One of 14 crystals of space group C2/m that contain gallium is wanted whose mean nearest-neighbour distance is 2.78 Å within 0.04 Å. The mean nearest-neighbour distance comes from PBE runs in SIESTA 5.4.2, one crystal per run.

For all candidates, the mean atomic mass is known in advance:

| candidate | mean atomic mass (u) |
|---|---|
| Li3GaIn2O6 | 34.7 |
| Y2Sc2GaN5 | 40.7 |
| Sc5GaN6 | 31.5 |
| Al2Ga2SiO8 | 26.9 |
| Zn2AlGa2InO8 | 38.6 |
| SrAl2Ga2 | 56.2 |
| Ga2Ru3Sb2 | 98.0 |
| Ca6GaAu | 63.4 |
| Ga2Pt3Sb2 | 138.3 |
| BaAl2Ga2 | 66.1 |
| Hf4ZnGa6Ag | 108.8 |
| ScGaO3 | 32.5 |
| GaInSe3 | 84.3 |
| GaInTe3 | 113.5 |

In earlier results for crystals of space group C2/m that contain gallium, mean atomic masses and mean nearest-neighbour distances mostly rise together: a higher mean atomic mass, a larger mean nearest-neighbour distance. The selection follows this trend.

1. We start with BaAl2Ga2 and obtain 2.84 Å.
2. Since that is too high, SrAl2Ga2, with a lower mean atomic mass of 56.2 u, is next. Result: 2.78 Å.

This crystal matches the target value 2.78 Å, so the search stops after two runs.